The task is to pick from 11 crystals that contain tin the one whose density is 7.040 g/cm³, to within 0.090 g/cm³. Each candidate in turn is calculated with MACE-MPA-0, using MACE.

The candidates and their known mean atomic mass are as follows.

| candidate | structure | mean atomic mass (u) |
|---|---|---|
| TiZn2SnO6 | C2/m | 39 |
| RuOs3GeSn3 | P1 | 138 |
| MgSnSe2 | P4/mmm | 75 |
| Mg2TiSn3O10 | Cm | 38 |
| GeSn | R3m | 96 |
| Ga2Cd3SnO8 | Cm | 52 |
| HfTiSn2O6 | Fm-3m | 56 |
| Sr3Sn2O7 | Cmcm | 51 |
| SiGeSn2Se8 | Cmm2 | 81 |
| RbYSn2O6 | I-42m | 51 |
| VSi2SnC2 | P3m1 | 42 |

Among crystals that contain tin, those with a higher mean atomic mass mostly have a higher density, according to earlier results. The search follows this.

1. The first calculation, for Mg2TiSn3O10, gives a density of 4.885 g/cm³.
2. Since the value is too low, the next candidate has a higher mean atomic mass. That is HfTiSn2O6, with 56 u. Its result is 7.044 g/cm³.

This is the crystal we looked for.